Among 8 point defects in crystals that contain sulfur, we look for one whose change in volume per atom comes to 1.50 %, allowing 0.06 %. The change in volume per atom is obtained with r2SCAN+rVV10 in the unnamed code, candidate by candidate. Values of the distance to the site's neighbours, known from earlier calculations, are available for all candidates and are gathered below.

| candidate | crystal structure | defect | mean distance to neighbours (Å) |
|---|---|---|---|
| SnS2 | P6_3mc | Hf-doped, cell of 24 atoms | 2.5650 |
| InAgS2 | I-42d | Pb-doped, cell of 32 atoms | 2.6769 |
| Ni3Pb2S2 | R-3m | Ga-doped, cell of 28 atoms | 2.3568 |
| Cu3AsS4 | I-42m | Sn-doped, cell of 32 atoms | 2.4077 |
| GeSnS3 | P2_1/c | Br-doped, cell of 40 atoms | 2.6680 |
| Bi2Te2S | R-3m | As-doped, cell of 35 atoms | 2.7949 |
| Ge8Se7S | Pm | I-doped, cell of 32 atoms | 2.9944 |
| CdCuAgSiS4 | I-4 | Tl-doped, cell of 32 atoms | 2.7455 |

Among point defects in crystals that contain sulfur, a larger distance to the site's neighbours has mostly gone together with a smaller change in volume per atom in earlier results, and the search makes use of this.

1. The first candidate is Ga-doped Ni3Pb2S2, whose change in volume per atom comes out at 2.42 %.
2. With the last value too high, Hf-doped SnS2 is taken next, as its distance to the site's neighbours (2.5650 Å) is larger. The calculation yields 0.04 %.
3. According to a straight line through the two most recent results, the target corresponds to a distance to the site's neighbours of about 2.4373 Å. Of the crystals not yet calculated, Sn-doped Cu3AsS4, with 2.4077 Å, lies nearest, and it gives 1.51 %.

Here the target of 1.50 % is met, and the crystal in question has been found after three runs.